Tuning the mean nearest-neighbour distance of CuScO2 (R-3m) by share of Cu replaced by Ag

Exercise: at which share of Cu replaced by Ag does the mean nearest-neighbour distance of CuScO2 (R-3m) reach 2.0415 Å, within 0.0100 Å? We answer this with PBEsol calculations in VASP. Consider only 0, 25, 50, 75 and 100 %, since runs at any other setting are not possible here.

A first calculation at 0 % gives 1.8905 Å. At the outermost setting the value is too low. The remaining candidates all lie on one side, and the next is 25 %. This run gives 1.9235 Å. The change was in the right direction but insufficient. Continuing to 50 % gives 1.9665 Å. Drawing a straight line through the last two results puts the target near 94 %. The closest setting available is 100 %. It gives 2.0642 Å. The results at 50 % and 100 % bracket the target. A run at 75 % follows and gives 2.0150 Å. No available setting meets the tolerance. The target 2.0415 Å falls between the results for 75 % and 100 %, which are adjacent settings. The closest result is 2.0642 Å, at 100 %. A straight line between the two results gives about 88 % for the target.

All runs are tabulated below in the order performed.

| share replaced (%) | mean nearest-neighbour distance (Å) |
|---|---|
| 0 | 1.8905 |
| 25 | 1.9235 |
| 50 | 1.9665 |
| 100 | 2.0642 |
| 75 | 2.0150 |